Selecting crystals with the wurtzite structure by their elastic constant C12: a worked example

The question is which of 12 crystals with the wurtzite structure reaches an elastic constant C12 of 45 GPa, to within 4 GPa. Each candidate is calculated separately with LDA, using CP2K 2026.2. From earlier calculations, the formation energy of every candidate is already known:

| candidate | formation energy (eV/atom) |
|---|---|
| GaP | -0.419 |
| ZnO | -1.644 |
| BN | -1.624 |
| InP | -0.215 |
| SiC | -0.251 |
| MgO | -2.717 |
| CuO | -0.605 |
| SiSn | 0.152 |
| BP | -0.465 |
| InN | -0.205 |
| SiGe | 0.035 |
| GaAs | -0.320 |

To decide which candidate to try, we use what is known about crystals with the wurtzite structure. Earlier results show that those with a higher formation energy mostly have a lower elastic constant C12.

1. The first candidate is InN. Its elastic constant C12 comes out as 114 GPa.
2. To lower the result, we choose a higher formation energy. The candidate SiSn (0.152 eV/atom) gives 39 GPa.
3. Linear estimate: a formation energy of about 0.123 eV/atom. Nearest candidate left: SiGe, with 0.035 eV/atom. Result: 46 GPa.

The value is within the tolerance. This crystal is therefore the one sought, and the search ends after three runs.